Search for SiC (rock salt): at what strain along [111] under uniaxial stress is the mean nearest-neighbour distance equal to 2.047 Å, within 0.001 Å? Each run is a PBEsol calculation in SIESTA 5.4.2. Runs are available only at 0, +1.2, +2.4 and +3.6 %.

The first run is at 0 %. It gives 2.022 Å. The value so far is too low. Since stretching a crystal usually moves its atoms apart, the next setting is +2.4 %. It gives 2.038 Å. A straight line through the last two runs reaches the target at about +3.8 %. The nearest setting available is +3.6 %. It gives 2.047 Å. That is close enough to 2.047 Å. Search done after three runs.

All runs are listed below in the order in which they were made.

| strain (%) | mean nearest-neighbour distance (Å) |
|---|---|
| 0 | 2.022 |
| 2.4 | 2.038 |
| 3.6 | 2.047 |